# Finding the pressure at which PdPt3Si2Ge2 (Pm) attains a chosen lattice parameter c

I sought the pressure at which the lattice parameter c of PdPt3Si2Ge2 (Pm) reaches 6.064 Å within 0.004 Å, using r2SCAN calculations in VASP 6.6.1. Calculations can be carried out only at the following settings: 0, 2, 4 and 8 GPa.

I began at 0 GPa and obtained 6.111 Å.

Given that pressure usually shortens the lattice parameters, and that the value so far was too high, the appropriate next setting was 4 GPa. At this setting I found 6.065 Å. This lies within the tolerance around the target of 6.064 Å, so I ended the search after two runs.